The aim here is to find the biaxial strain in the (001) plane at which Ba2TiSnO6 (Fm-3m) has an in-plane stress of 5.13 GPa to within 0.60 GPa. We address this with PBE in VASP. Runs are available at -2, -1, +1 and +2 % and at no other settings.

Beginning at -2 %, we find -6.45 GPa.

The value so far is too low. Since more stretching needs more tensile stress, the next run moved to -1 %, which gave -3.05 GPa.

Following a straight line through the two most recent runs, we expect the target around +1.4 %. At +1 %, the nearest available setting, we obtain 2.75 GPa.

The linear estimate based on the last two runs is about +1.8 %. Running at +2 %, the nearest setting on offer, gives 5.23 GPa.

This is close enough to 5.13 GPa to satisfy the tolerance, and the search stops at this point.